This section determines the biaxial strain in the (100) plane at which the volume per atom of CoNi4Si10 (Immm) equals 12.489 Å³ to within 0.020 Å³, using r2SCAN calculations in VASP. Within the present scheme, calculations are possible exclusively at -3, -2, -1 and 0 %.

The initial run is made at -1 % and yields 12.628 Å³.

The current value is too high. It is known that stretching a crystal usually gives it more volume. The search therefore moves to -3 %, which yields 12.342 Å³.

A linear estimate from the last two runs gives about -2.0 %. Since -2 % is the nearest available setting, it is used next, yielding 12.493 Å³.

This value meets the target of 12.489 Å³ within the tolerance, and no further run is needed.